For Ga2Ge2Te5 (P-3m1), the question is at which biaxial strain in the (0001) plane the strain normal to the plane reaches -1.415 %, within 0.300 %. Calculations with LDA in CP2K answer it one run at a time. It helps to keep in mind that the calculations cover just -2.4, -1.2, +1.2 and +2.4 %, and nothing beyond these settings.

We begin at -2.4 %, which gives 2.545 %.

The value so far is too high. Since a crystal that is stretched in a plane usually gets thinner across it, the next setting to try is -1.2 %, on the side this points to. It gives 1.249 %.

Drawing a straight line through the two most recent results points to about +1.3 %. We take the closest setting, +1.2 %, and get -1.497 %.

That result lies within the tolerance, and the search ends here, after three runs.